Which of 12 crystals that contain magnesium has a minimum direct gap of 4.00 eV, to within 0.10 eV? I answer it with r2SCAN in GPAW 26.7.0, one candidate after another. For the structures, I rely on relaxations done with PBEsol before the present calculations.

The table below lists the mean atomic mass of each candidate, which is already known.

| candidate | structure | mean atomic mass (u) |
|---|---|---|
| Mg2SbCl | R3m | 51 |
| MgCd2SeS2 | P3m1 | 65 |
| Mg3TeC | Pm-3m | 43 |
| MgAl2O4 | spinel | 20 |
| SrMgS2 | R-3m | 44 |
| MgZn2TeS2 | P3m1 | 58 |
| Mg3ZnO4 | Pm-3m | 25 |
| MgZn2O3 | P3m1 | 34 |
| MgAs2O6 | P4_2/mnm | 30 |
| Mg2Hg2TeSe3 | R3m | 102 |
| CaMgS2 | R-3m | 32 |
| Mg2ZnO3 | P-3m1 | 27 |

For crystals that contain magnesium, earlier results show the minimum direct gap mostly falling as the mean atomic mass rises. I use this to pick the next candidate. I start with Mg3TeC, which gives 1.18 eV. Too low, so I move to a lower mean atomic mass. MgAl2O4 has 20 u and comes out at 6.17 eV. A straight line through the last two results puts the target at a mean atomic mass of about 30 u. Of the crystals left, MgAs2O6 comes nearest (30 u), and it gives 1.26 eV. The linear estimate from the last two results points to a mean atomic mass of about 24 u. Mg3ZnO4 is nearest among those left, with 25 u, and comes out at 4.28 eV. From the last two results, a straight line gives about 25 u for the mean atomic mass. I take Mg2ZnO3 (27 u), the nearest candidate left, and get 3.97 eV. This lies within the tolerance, so the search ends with this crystal after five runs.